We want the strain along [1-100] under uniaxial stress at which Lu2ScGaO6 (P-6m2) has a density of 7.68 g/cm³. A deviation of up to 0.01 g/cm³ is acceptable. The calculations use LDA in VASP 6.6.1. The calculations are limited to the settings 0, +1.5, +3 and +4.5 %.

Step 1: run at +4.5 %. The value is 7.57 g/cm³. The value so far is too low. We know that stretching a crystal usually lowers its density. This tells us which side to search. The next setting is +1.5 %, and it gives 7.64 g/cm³. A linear estimate from the last two runs gives about -0.2 %. The nearest setting we can use is 0 %. There the value is 7.67 g/cm³. That is close enough to 7.68 g/cm³. No further run is needed.